Calculations with PBE in FLEUR MaX-R8.1 are used to establish the pressure that gives CdS (wurtzite) a band gap of 1.150 eV, to within 0.007 eV. Runs are limited to the following settings: 0, 1, 2, 3 and 4 GPa.

The first run, at 0 GPa, gives 1.108 eV. At the outermost setting used in the first run, the value came out too low, which leaves only the settings on one side. Of these, 1 GPa is taken next and gives 1.150 eV. Agreement with the target within the tolerance is reached, and the search is closed, two runs having been made.